## Screening nitrogen-doped crystals by maximum gap near the Fermi level

Among 10 nitrogen-doped crystals, we look for one with a maximum gap near the Fermi level of 1.570 eV ± 0.070 eV. Candidates are calculated one by one with r2SCAN in VASP.

Earlier calculations give the change in volume per atom of each candidate:

| candidate | crystal structure | defect | change in volume (%) |
|---|---|---|---|
| Rb2MoO4 | C2/m | N-doped, cell of 28 atoms | 0.882 |
| TiSi2GeO8 | Immm | N-doped, cell of 36 atoms | 0.703 |
| Zr2HfTiO8 | Cmmm | N-doped, cell of 24 atoms | 0.921 |
| Al2SiO5 | Pnma | N-doped, cell of 32 atoms | 1.085 |
| Nb4Ag2O11 | R3c | N-doped, cell of 34 atoms | 0.756 |
| TiSn3S8 | R-3m | N-doped, cell of 24 atoms | -2.548 |
| GaAlP2 | P3m1 | N-doped, cell of 36 atoms | -3.009 |
| HfSiC2 | P3m1 | N-doped, cell of 32 atoms | -0.778 |
| GeC | P3m1 | N-doped, cell of 40 atoms | -0.013 |
| AlInCdO4 | Imma | N-doped, cell of 28 atoms | 0.366 |

Earlier results for nitrogen-doped crystals show that those with a larger change in volume per atom mostly have a larger maximum gap near the Fermi level. This guides the choice.

For N-doped AlInCdO4, the first candidate, the maximum gap near the Fermi level is 0.388 eV.

Too low, so next a crystal with a larger change in volume per atom: N-doped Zr2HfTiO8, at 0.921 %. It gives 1.404 eV.

A straight line through the last two results puts the target at a change in volume per atom of about 1.012 %. Of those left, N-doped Al2SiO5 (1.085 %) is nearest and gives 3.516 eV.

All three runs are done, and none gives the wanted crystal. By the search rule and the results, its change in volume per atom should be between 0.921 % and 1.085 %, but no untried candidate falls there. The closest result was 1.404 eV, for N-doped Zr2HfTiO8.